Finding the strain along [001] under uniaxial stress at which Ge2Sb2Te5 (Cm) reaches a target volume per atom

This section determines which strain along [001] under uniaxial stress brings the volume per atom of Ge2Sb2Te5 (Cm) to 32.14 Å³ within 0.03 Å³, using PBE in GPAW. Calculations are available only at 0, +1, +2 and +3 %.

At 0 %, the starting point, the value is 31.94 Å³.
So far the value is too low. It is known that stretching a crystal usually gives it more volume. The next run accordingly used +1 % and obtained 32.16 Å³.
The value falls within the tolerance, which ends the search after two runs.